MgCdGeSnO6 (R3): finding the strain along [1-100] under uniaxial stress that gives the wanted uniaxial stress

Target: a uniaxial stress of 2.08 GPa for MgCdGeSnO6 (R3), within 0.50 GPa. To get there, the strain along [1-100] under uniaxial stress is changed and each run is calculated in the unnamed code with PBEsol. We can set up runs at -2, -1, +1 and +2 % and at no other setting.

First run at +2 %: 4.63 GPa. Current value too high. As more stretching needs more tensile stress, -1 % is the setting to try now. It gives -2.43 GPa. On a linear estimate the target lies at about +0.9 %. The closest setting that can be run is +1 %: 2.36 GPa. Done after three runs. The setting +1 % gives 2.36 GPa.